From a set of 15 crystals of space group Pm-3m, a crystal with a transverse speed of sound of 4.145 km/s, within 0.100 km/s, is to be found by successive MACE-MPA-0 calculations with MACE. Below, the candidates are given with the mean nearest-neighbour distance known from earlier calculations.

| candidate | mean nearest-neighbour distance (Å) |
|---|---|
| Mg3ZnO4 | 2.139 |
| YSc3N | 2.506 |
| Zr4C3N | 2.344 |
| Hf4O | 2.425 |
| Ca3ZnO4 | 2.362 |
| Fe3NiN | 2.029 |
| In4CN3 | 2.350 |
| Sn4Se3S | 3.004 |
| Y4Bi3Sb | 3.158 |
| Na4ClF3 | 2.548 |
| Ca3PbO | 2.656 |
| ZnCd3O4 | 2.342 |
| Ca3SbN | 2.636 |
| HfCr3N4 | 2.135 |
| Hf3MoC4 | 2.287 |

Among crystals of space group Pm-3m, a lower transverse speed of sound has mostly been found together with a larger mean nearest-neighbour distance in earlier work. The selection is guided accordingly.

1. The first candidate, YSc3N, yields a transverse speed of sound of 3.027 km/s.
2. As the result is too low, Mg3ZnO4 is calculated next, its mean nearest-neighbour distance of 2.139 Å being smaller. It yields 4.826 km/s.
3. Linear estimation based on the last two results indicates a mean nearest-neighbour distance of roughly 2.278 Å. The candidate nearest to this, Hf3MoC4 at 2.287 Å, results in 4.202 km/s.

The target of 4.145 km/s is thus met by this crystal, and no further candidates were examined.